# Selection from crystals of space group P3m1 by band gap

Sought is the crystal among 11 crystals of space group P3m1 with a band gap of 5.813 eV, within 0.100 eV. The band gap is calculated one candidate at a time with G0W0@r2SCAN in VASP 6.6.1. The calculations were based on structures previously relaxed with PBEsol. The following table gives the mean atomic mass of each candidate, known in advance.

\begin{tabular}{lr}
\hline
candidate & mean atomic mass (u) \\
\hline
ScBN2 & 20.9 \\
CdZnS2 & 60.5 \\
GaBN2 & 27.1 \\
ZnHgSeS & 94.3 \\
BeCdTeSe & 82.0 \\
ZnCdTeSe & 96.1 \\
MgZnS2 & 38.5 \\
ZnBeTeSe & 70.2 \\
AlBN2 & 16.5 \\
MgCdTeSe & 85.8 \\
InBN2 & 38.4 \\
\hline
\end{tabular}

Earlier results for crystals of space group P3m1 show that those with a higher mean atomic mass mostly have a smaller band gap. This is used to guide the choice of candidates.

First, ZnCdTeSe is calculated. Its band gap is 1.837 eV. This is too low, so a crystal with a lower mean atomic mass is taken next: ScBN2, with 20.9 u. It gives 3.029 eV. Too low. A lower mean atomic mass is chosen next, that of AlBN2 (16.5 u), which yields 5.830 eV. This crystal is therefore the one that was sought, and the search ends.